Calculations with PBEsol in GPAW 26.7.0, made one candidate at a time, are used to find which of 11 films with (100) faces that contain phosphorus reaches an ionisation energy of 5.2 eV, within 0.1 eV. For each candidate, the band gap has already been calculated. Those values are as follows.

| candidate | crystal structure | film | band gap (eV) |
|---|---|---|---|
| In2PBr(100) | Pmn2_1 | 8.3 Å | 0.48 |
| AlIn4As3P2(100) | C2 | 9.4 Å | 0.91 |
| Al2AsP(100) | Pmn2_1 | 9.9 Å | 0.80 |
| AlPS4(100) | I-4 | 11.1 Å | 1.89 |
| AlIn4SbP4(100) | I-4 | 9.3 Å | 0.88 |
| Al5As3P2(100) | Imm2 | 4.0 Å | 2.01 |
| CsTlP2S6(100) | Imm2 | 7.1 Å | 1.75 |
| In2PN(100) | – | 8 Å, P at the surface | 0.85 |
| Al2BAsP2(100) | I-4m2 | 3.6 Å | 1.43 |
| ScAlAsP(100) | Pmn2_1 | 6.1 Å | 0.83 |
| In3AsP2(100) | I-4m2 | 4.2 Å | 1.61 |

Earlier results for films with (100) faces that contain phosphorus show that those with a larger band gap mostly have a higher ionisation energy as well, which helps to guide the choice.

We start with Al2BAsP2(100), which gives 5.0 eV.

The last result is too low. Going to a larger band gap means In3AsP2(100), with 1.61 eV, and its result is 5.2 eV.

With that result, the search has found its crystal, after two runs.